**Screening crystals of space group I-4m2 by formation energy**

Which of these 12 crystals of space group I-4m2 has a formation energy of -2.41 eV/atom, within 0.10 eV/atom? We find out by calculating one candidate after another with PBE in VASP 6.6.1. The table lists the mean nearest-neighbour distance of every candidate, taken from earlier calculations.

| candidate | mean nearest-neighbour distance (Å) |
|---|---|
| Li2ScInO4 | 2.1473 |
| In3Sb2As | 2.7899 |
| GaIn2As2P | 2.5514 |
| ErTaO4 | 2.0261 |
| HfNbGe2O8 | 1.8283 |
| TiWO4 | 1.9703 |
| AlGa2BiAs2 | 2.5566 |
| Zn5Te2SeS2 | 2.4850 |
| ErVO4 | 1.9263 |
| TiSnO4 | 2.0042 |
| ErNbO4 | 2.0222 |
| Al5As4P | 2.4562 |

The choice is guided by earlier results for crystals of space group I-4m2, in which a larger mean nearest-neighbour distance mostly meant a higher formation energy.

1. We start with Al5As4P, which gives -0.51 eV/atom.
2. Above target. Next is ErVO4, with a smaller mean nearest-neighbour distance of 1.9263 Å. Result: -2.62 eV/atom.
3. The last two results, on a straight line, point to a mean nearest-neighbour distance of about 1.9790 Å. TiWO4 is closest with 1.9703 Å and gives -2.38 eV/atom.

That matches the target of -2.41 eV/atom, so this crystal is the one, found after three runs.